Searching crystals of space group R3m that contain nitrogen for a target mean nearest-neighbour distance

Here, 14 crystals of space group R3m that contain nitrogen are candidates. One of them should have a mean nearest-neighbour distance of 2.08 Å, within 0.03 Å. The candidates are calculated one by one with PBEsol, using VASP. The mean atomic mass of each candidate is available beforehand. It is shown here.

| candidate | mean atomic mass (u) |
|---|---|
| BSbN2 | 40.15 |
| HfSnNO | 81.80 |
| YInB2N4 | 35.17 |
| YSc2AlN4 | 32.73 |
| ZrTi2MoN4 | 42.37 |
| Al2Ga3N5 | 33.32 |
| AlIn6As2N5 | 66.84 |
| AlB4N5 | 14.03 |
| Y2ScAl2N5 | 34.68 |
| ZrNbCN | 52.54 |
| TaCrCN | 64.74 |
| Al2Ga3Bi2N3 | 72.31 |
| Ga7P5N2 | 47.92 |
| InNO3 | 35.36 |

Earlier results for crystals of space group R3m that contain nitrogen show that those with a higher mean atomic mass mostly have a larger mean nearest-neighbour distance. This is used to guide the choice. For AlIn6As2N5, taken first, a mean nearest-neighbour distance of 2.21 Å is found. The result is too high. A lower mean atomic mass is therefore sought. TaCrCN is chosen (64.74 u), and it gives 2.08 Å. With this crystal, the search is complete after two runs.